Goal: a mean nearest-neighbour distance of 2.2220 Å, within 0.0200 Å, among 10 crystals of space group Pm-3m. Method: r2SCAN in the unnamed plane-wave code, applied to one candidate after another.

For each candidate, the mean atomic mass is already known:

```
candidate	mean atomic mass (u)
Al8Co3Ni	37.6
Ca3NbO4	34.6
La3InN	109.1
Si4Ge3Sn	56.1
Ca3TaO4	45.6
GdB6	31.7
Ti3AlGe	48.6
Sr3MgO4	43.9
Mg3InC	39.9
Ca3VO4	29.4
```

Among crystals of space group Pm-3m, a higher mean atomic mass mostly goes with a larger mean nearest-neighbour distance. Earlier results show this. It guides which candidate to try next. First candidate: GdB6, with a mean nearest-neighbour distance of 1.8293 Å. We are below the target. We pick a crystal with a higher mean atomic mass. That is Si4Ge3Sn, with 56.1 u, and it gives 2.6628 Å. The linear estimate from the last two results is a mean atomic mass of about 43.2 u. Among the remaining candidates, Sr3MgO4 is nearest, with 43.9 u. The result is 2.5028 Å. The last result is too high. So the next candidate has a lower mean atomic mass: Al8Co3Ni, at 37.6 u. It gives 2.4307 Å. The result is too high. Ca3NbO4 has a lower mean atomic mass, namely 34.6 u. It comes out at 2.3324 Å. The search ends here without a match. From the results so far and the rule that guided the search, the wanted crystal should have a mean atomic mass between 31.7 u and 34.6 u. None of the untried candidates has a mean atomic mass in that range. The closest result was that of Ca3NbO4, at 2.3324 Å.